Here is the search for a formation energy of −0.968 eV/atom, within 0.060 eV/atom, among 11 crystals of space group P4/mmm. Each candidate was calculated in turn with r2SCAN+D3(BJ) in GPAW. I have listed the mean nearest-neighbour distance for every candidate below, as known from earlier calculations.

```
candidate   mean nearest-neighbour distance (Å)
CaMg2BiN                                  2.433
CsSnI2Br                                  3.249
CuCl2                                     2.243
CaMg2PN                                   2.309
CsPbIBr2                                  3.241
Cs2CdCl2F2                                2.630
CaMg2SbN                                  2.408
CaMg2AsN                                  2.335
CsPbICl2                                  3.133
Rb2CaH2Cl2                                2.673
K2CdCl2F2                                 2.523
```

The guide here was a trend from earlier results for crystals of space group P4/mmm, in which a larger mean nearest-neighbour distance mostly comes with a lower formation energy. CaMg2AsN came first and gave −1.041 eV/atom. To bring the value up, I chose CaMg2PN, with a smaller mean nearest-neighbour distance of 2.309 Å, and it gave −1.009 eV/atom. Since this is within the tolerance, this crystal is the answer, found after two runs.